Using r2SCAN in VASP 6.6.1, we searched for the thickness of a film with (10-10) faces giving a minimum direct gap of 1.23 eV for GaAs (wurtzite), to within 0.06 eV. The search was limited to the settings for which runs were possible, namely 3.4, 6.9, 10.3 and 13.7 Å.

We started at 6.9 Å, which gave 1.52 eV.

The value was above the target, and the direction was not yet known, so we tried 13.7 Å next. This gave 1.22 eV. That result lay close enough to the target of 1.23 eV, so no further runs were made.